This section looks for a crystal among 10 crystals that contain bismuth whose effective hole mass is 1.19 mₑ, within 0.04 mₑ. Candidates are calculated one after another with LDA in CP2K. Listed below is the band gap of the candidates, as found in earlier calculations.

```
candidate   structure  band gap (eV)
ScBiSb2Te6        R3m            0.4
BiSbO4           Cmmm            0.6
Bi2Te2S           R3m            0.4
ScBiTeSe2         R3m            0.6
BiClO          P4/nmm            2.4
ZrTiCo2Bi2      P-4m2            1.0
MnBi2Te2S2        R3m            0.6
ScBi2SbSe6        R3m            0.3
Cd2BiSbO6          R3            1.5
Y3BiSe2O4        Amm2            1.6
```

The choice of candidates follows a pattern seen in earlier results for crystals that contain bismuth: a larger band gap mostly comes with a larger effective hole mass.

A first calculation for BiSbO4 yields an effective hole mass of 0.69 mₑ. The result falls short of the target. Moving to a larger band gap, the next candidate is ZrTiCo2Bi2 (1.0 eV), which gives 1.21 mₑ. This is the crystal that was looked for, so the search ends here.